Searching among crystals of space group R-3 for a given Debye temperature

Among 10 crystals of space group R-3, the search is for a crystal with a Debye temperature of 896.9 K, within 20.0 K, and the candidates are taken one by one and calculated with r2SCAN using the unnamed plane-wave code.

For each of the candidates, the mean nearest-neighbour distance is known from previous calculations, as summarised in the table that follows.

```
candidate  mean nearest-neighbour distance (Å)
CoPtCl6                                 2.3601
CoPtBr6                                 2.5176
ScAl3O6                                 1.8792
Ca2ScBiO6                               2.1341
TiMnF6                                  1.9024
ScAlO3                                  1.9182
Al3InO6                                 1.8877
Pd3PtSe8                                2.4763
CoPtF6                                  1.9624
Lu3GaO6                                 2.0572
```

Earlier results for crystals of space group R-3 show that those with a larger mean nearest-neighbour distance mostly have a lower Debye temperature, and this trend guides the choice of candidates. The first candidate is Ca2ScBiO6, and its Debye temperature is calculated to be 504.8 K. Since this is too low, a crystal with a smaller mean nearest-neighbour distance is taken next: Al3InO6, with a mean nearest-neighbour distance of 1.8877 Å, which gives 748.0 K. Because the value is below the target, ScAl3O6 is tried next, since its mean nearest-neighbour distance of 1.8792 Å is smaller. It returns 884.1 K. The target is met by ScAl3O6, whose value of 884.1 K was reached after three runs.